Problem: at which biaxial strain in the (010) plane does the maximum atomic spin moment of HfTiV2O8 (Cmm2) reach 1.03 μB, within 0.01 μB? We answer this with PBEsol calculations in VASP. Calculations are available only at the following settings: -2, -1, 0, +1 and +2 %.

A first calculation at 0 % returns 1.01 μB.

One run cannot show whether to increase or decrease the setting, and the value is too low. At −2 % we obtain 0.97 μB.

Fitting a straight line to the last two results puts the target at roughly +1.0 %. Running at +1 %, the nearest setting, gives 1.03 μB.

This is within the tolerance, so the search ends.